Among 9 crystals of space group P-1 that contain oxygen, we look for a shear modulus of 39 GPa, within 3 GPa, by computing one candidate at a time with PET-OMAD-S in UPET. We list the mean nearest-neighbour distance of all candidates, taken from earlier calculations, in the table below.

```
candidate     mean nearest-neighbour distance (Å)
ScV2GaO8                                    1.803
TaNb2WO8                                    1.995
Na2Co4CuAgO8                                1.971
HfWO4                                       2.039
MgWH2O5                                     1.544
V2AlGaO8                                    1.790
V4AgBiO12                                   1.771
V2GaBiO8                                    1.812
Ta2NbWO8                                    1.995
```

We select candidates using earlier results for crystals of space group P-1 that contain oxygen, in which a larger mean nearest-neighbour distance mostly accompanies a higher shear modulus.

The first candidate is V4AgBiO12, whose shear modulus comes out at 25 GPa. Since the result is too low, the next candidate has a larger mean nearest-neighbour distance. V2GaBiO8 (1.812 Å) gives 41 GPa. This crystal fulfils the criterion, which concludes the search.